**Search for the pressure that gives Ge5PbC2 (P3m1) a target lattice parameter c**

At which pressure does Ge5PbC2 (P3m1) have a lattice parameter c of 27.76 Å? A deviation of up to 0.01 Å is accepted. The search uses rev-vdW-DF2 calculations run in VASP 6.6.1. Only the settings 0, 0.5, 1 and 1.5 GPa are available for runs.

At 0 GPa, the first run gives 27.92 Å. The current value is too high. It is known that pressure usually shortens the lattice parameters. The next setting is chosen on that basis. The run uses 1 GPa. It gives 27.81 Å. A linear estimate from the last two runs gives about 1.45 GPa. The closest setting available is 1.5 GPa. The run there gives 27.76 Å. This lies within the tolerance. The search ends after three runs.